# Selecting from crystals that contain antimony on the basis of elastic constant C44

One at a time, 9 crystals that contain antimony are calculated with SevenNet-0 in SevenNet until one shows an elastic constant C44 of 13.35 GPa, within 0.30 GPa.

Earlier calculations provide the mean nearest-neighbour distance for every candidate, as collected in the following table.

```
candidate           mean nearest-neighbour distance (Å)
FeSb3 (Im-3)                                      2.539
In2SbAs (P-4m2)                                   2.748
Pb2SbF (P4/mmm)                                   2.797
Al3SbAs2 (P3m1)                                   2.496
InSb (zinc blende)                                2.873
RhSb3 (Im-3)                                      2.646
Ga7Sb2P5 (R3m)                                    2.403
AlGa2SbAs2 (P3m1)                                 2.509
In2SbP (R3m)                                      2.653
```

The choice is guided by earlier results for crystals that contain antimony: in these, a larger mean nearest-neighbour distance mostly comes with a lower elastic constant C44.

The search starts with Ga7Sb2P5, which gives 19.54 GPa.

Since the result is too high, the next candidate has a larger mean nearest-neighbour distance. This is In2SbP, at 2.653 Å, and it gives 9.77 GPa.

Taking a straight line through the last two results, a mean nearest-neighbour distance of about 2.561 Å should meet the target. This makes FeSb3, at 2.539 Å, the next choice, and it gives 13.32 GPa.

The crystal thus meets the target within the tolerance, and the search ended.